In this example we had 16 crystals that contain tellurium and wanted to find one with a band gap of 1.54 eV, within 0.09 eV. We calculated the band gap with LDA in Elk, one candidate at a time. Before these calculations, the crystal structures had been relaxed with PBEsol. Before starting, we collected the known mean atomic mass of each candidate in a table.

\begin{tabular}{lr}
\hline
candidate & mean atomic mass (u) \\
\hline
In2TeS (P4/mmm) & 97.3 \\
KNaTe (P4/nmm) & 63.2 \\
Ca2TeSe (P4/mmm) & 71.7 \\
Cd2TeS (P-4m2) & 96.1 \\
ZnCd3Te2S2 (Cmm2) & 90.2 \\
Zn2TeSe (P3m1) & 84.3 \\
BeTe (wurtzite) & 68.3 \\
TiTe (NiAs type) & 87.7 \\
Li3NbTe4 (P-43m) & 78.0 \\
InPbTe2 (P4/mmm) & 144.3 \\
MgCd2Te2Se (P3m1) & 97.2 \\
KLiTe (P4/nmm) & 57.9 \\
NaSbTe2 (P3m1) & 100.0 \\
AlInTe2 (Pnma) & 99.3 \\
CdTe (NiAs type) & 120.0 \\
Zn3Te2Se (I-4m2) & 88.4 \\
\hline
\end{tabular}

Our choice was guided by earlier results for crystals that contain tellurium. In those, a higher mean atomic mass had mostly come with a smaller band gap.

Our first calculation was for Zn2TeSe, which gave 0.35 eV. This was too low, so next we chose a crystal with a lower mean atomic mass: KLiTe, whose mean atomic mass is 57.9 u. It gave 2.35 eV. Using a linear estimate from the last two results, we expected the target at a mean atomic mass of about 68.6 u. Among the remaining candidates, BeTe was nearest, at 68.3 u. It gave 2.15 eV. The last value was too high, so we looked for a higher mean atomic mass. With 78.0 u, Li3NbTe4 fit, and it gave 1.41 eV. A straight line through the last two results put the target at a mean atomic mass of about 76.3 u. Of the candidates left, Ca2TeSe came nearest (71.7 u), and it gave 1.51 eV. The value lay within the tolerance, so this crystal was the one, and the search was complete after five runs.